This search looks for the share of Ge replaced by Sn at which the density of Ge (diamond) comes to 5.10 g/cm³, within 0.03 g/cm³, using PBE in the unnamed plane-wave code. The search is limited to the settings 0, 25, 50, 75 and 100 %.

The search begins at 25 %, with a result of 5.19 g/cm³. To find the direction after a result above the target, we run at 50 % and obtain 5.29 g/cm³. A straight line through the two latest results meets the target near 2 %, so the next run uses 0 % and returns 5.04 g/cm³. The target of 5.10 g/cm³ lies between the results for 0 % and 25 %, which are neighbouring settings, but neither result falls within the tolerance. The closest is 0 %, with 5.04 g/cm³. A straight line between the two results reaches the target at about 10 %.